**Finding the biaxial strain in the (001) plane that gives Al4AsP3 (I-42m) a target mean nearest-neighbour distance**

Here we search for the biaxial strain in the (001) plane that brings the mean nearest-neighbour distance of Al4AsP3 (I-42m) to 2.3832 Å within 0.0007 Å, using PBEsol in VASP 6.6.1. The available settings are -1, -0.5, 0, +0.5 and +1 %, and no others can be used for a run.

The starting run at −1 % comes out at 2.3721 Å. At this point the value is too low. Recall that stretching a crystal usually moves its atoms apart. Following this, we move to −0.5 %, which gives 2.3758 Å. Fitting a straight line through the last two results gives about +0.50 %. The next run is at +0.5 %, as close as we can get, and it gives 2.3832 Å. This is close enough to 2.3832 Å, so the search is complete after three runs.